This section describes a search for the strain along [110] under uniaxial stress that brings the maximum zone-centre phonon frequency without LO shift of MgZn3O4 (P-4m2) to 583 cm⁻¹, within 1 cm⁻¹. All runs use PBEsol in the unnamed plane-wave code. Calculations are available only at the following settings: 0, +1.5, +3 and +4.5 %.

The first run, at 0 %, gives 593 cm⁻¹. With the first run placed at the limit of the range and its value above the target, the choice of direction is fixed. The workflow proceeds to +1.5 %, for which the result is 588 cm⁻¹. On a linear estimate from the last two runs, the target lies near +3.0 %. The closest setting available is +3 %, and the result there is 583 cm⁻¹. This value agrees with the target of 583 cm⁻¹ within the tolerance, so no further run is required.